Screening crystals that contain cadmium by formation energy

Problem: which of 10 crystals that contain cadmium has a formation energy of -0.474 eV/atom, within 0.060 eV/atom? The formation energy is calculated with r2SCAN in VASP, one candidate at a time.

Known mean nearest-neighbour distances of the candidates, from earlier calculations, are listed below.

| candidate | structure | mean nearest-neighbour distance (Å) |
|---|---|---|
| MgCdO2 | P4/nmm | 2.11 |
| Cd3SeS2 | R3 | 2.56 |
| ZrHfCd2O6 | Fm-3m | 2.20 |
| BaCdAsF | P4/nmm | 2.72 |
| CdCu2SnSe2S2 | C2 | 2.38 |
| CdPbSeS | Pmm2 | 2.67 |
| CdHg4Te5 | Imm2 | 2.84 |
| MgCdHg2Te4 | Pmm2 | 2.82 |
| CdCo4O5 | I-4m2 | 1.99 |
| Mg3Zn2CdTe6 | Pm | 2.72 |

To choose the next candidate, use the trend seen earlier for crystals that contain cadmium: those with a larger mean nearest-neighbour distance mostly have a higher formation energy.

1. For Cd3SeS2, the first candidate, the calculation gives -0.778 eV/atom.
2. Below the target: a larger mean nearest-neighbour distance is needed, and CdPbSeS, at 2.67 Å, gives -0.563 eV/atom.
3. That is too low, so a crystal with a larger mean nearest-neighbour distance comes next: BaCdAsF, with a mean nearest-neighbour distance of 2.72 Å. It gives -2.103 eV/atom.
4. This is a step in the wrong direction: BaCdAsF does not follow the rule of thumb, showing that mean nearest-neighbour distance is not the only factor. The search continues. To bring the value up, CdHg4Te5 is taken next, since its mean nearest-neighbour distance is larger (2.84 Å). The result is -0.265 eV/atom.
5. The straight line through the last two points meets the target at a mean nearest-neighbour distance near 2.83 Å. The candidate closest to this is MgCdHg2Te4 (2.82 Å): -0.493 eV/atom.

That matches the target of -0.474 eV/atom, and the search stops after five runs.